Which of the crystals of space group Pmm2 has the minimum direct gap we need

I looked for one of 9 crystals of space group Pmm2 with a minimum direct gap of 2.62 eV within 0.08 eV, calculating the candidates one by one with PBE in SIESTA 5.4.2. For the geometries, I used structures that had been relaxed with r2SCAN beforehand. For guidance, the table below gives the known mean atomic mass of each candidate.

```
candidate   mean atomic mass (u)
Ba2HfTiO6                  59.70
Pb2TeS                    143.51
Ta2O5                      63.13
Ba2TiSnO6                  53.72
TaNbS5                     62.02
TaNbO5                     50.55
BaSrZrTiO6                 46.00
Al4As3P                    45.46
TaNbSe5                    95.53
```

Within crystals of space group Pmm2, earlier results point to a smaller minimum direct gap for those with a higher mean atomic mass in most cases, so I used that as a guide. The first candidate was Pb2TeS, with a minimum direct gap of 0.62 eV. Being below the target, this pointed towards a lower mean atomic mass, so I took Ta2O5 next, with a mean atomic mass of 63.13 u, and got 2.64 eV. So this is the crystal in question, and the search ended after two runs.